# Finding a prescribed band gap within films that contain indium

Using PBEsol in the unnamed plane-wave code, we calculate the band gap of one candidate after another from 10 films that contain indium until one comes within 0.080 eV of 0.868 eV. The following table shows the mean nearest-neighbour distance of the candidates, as found in earlier calculations.

| candidate | crystal structure | film | mean nearest-neighbour distance (Å) |
|---|---|---|---|
| In2AuSb3(010) | Imm2 | 20.9 Å | 2.7155 |
| InSnBi(100) | I4mm | 5.4 Å | 3.1559 |
| Li2ScInO4(100) | I-4m2 | 4.2 Å | 2.0905 |
| AlGaInP3(11-20) | P3m1 | 4.0 Å | 2.3260 |
| In3AsP2(010) | Imm2 | 6.3 Å | 2.5505 |
| In5Sb2AsP2(11-20) | R3m | 4.4 Å | 2.5822 |
| In4As2PN(11-20) | R3m | 6.1 Å | 2.4111 |
| InIrSn(110) | – | 9 Å, Sn at the surface | 2.6932 |
| Mg2InCuS4(100) | I-42m | 11.2 Å | 2.3595 |
| AlInO3(10-10) | P6_3/mmc | 8.5 Å | 1.9053 |

Among films that contain indium, a larger mean nearest-neighbour distance has mostly gone together with a smaller band gap in earlier results, and this is used to choose among the candidates.

1. For the first candidate, InIrSn(110), the band gap comes out at 0.000 eV.
2. That is too low, so the next candidate is a crystal with a smaller mean nearest-neighbour distance: Mg2InCuS4(100), whose mean nearest-neighbour distance is 2.3595 Å. It gives 1.163 eV.
3. Assuming a straight line through the last two results gives an estimated mean nearest-neighbour distance of 2.4441 Å. Of the candidates still open, In4As2PN(11-20), with 2.4111 Å, is closest. It gives 0.541 eV.

The search ends here without a match. Judging by the results so far and the rule that guided the search, the crystal sought should have a mean nearest-neighbour distance between 2.3595 Å and 2.4111 Å, yet none of the candidates still untried falls in that range. The closest result was that of Mg2InCuS4(100), at 1.163 eV.